# Search for a minimum direct gap target among crystals of space group P-6m2

Among 10 crystals of space group P-6m2, a crystal is sought whose minimum direct gap is 0.750 eV ± 0.050 eV. Candidates are calculated one by one with LDA in GPAW.

The table lists the volume per atom of each candidate as obtained in earlier calculations.

```
candidate  volume per atom (Å³)
WMoTe4                     23.8
WMoSe4                     19.4
AlGaIn2S6                  20.2
GaBAs2                     22.2
InSe                       27.7
WMoO4                      11.0
GaInTe2                    31.0
La2ZrS2N2                  19.5
LuY2ScO6                   13.4
WSeS                       18.2
```

Earlier results for crystals of space group P-6m2 show that those with a larger volume per atom mostly have a smaller minimum direct gap. This guides the choice of the next candidate. The first run, on GaInTe2, yields 0.178 eV. The result falls short of the target. The next candidate has a smaller volume per atom: InSe (27.7 Å³), giving 0.203 eV. Too low. Next: WMoTe4, with a smaller volume per atom (23.8 Å³). Result: 1.016 eV. The search ends without a result. From the results so far and the rule that guided the search, the wanted crystal should have a volume per atom between 23.8 Å³ and 27.7 Å³. No untried candidate lies in this range. The closest result is that of WMoTe4, 1.016 eV.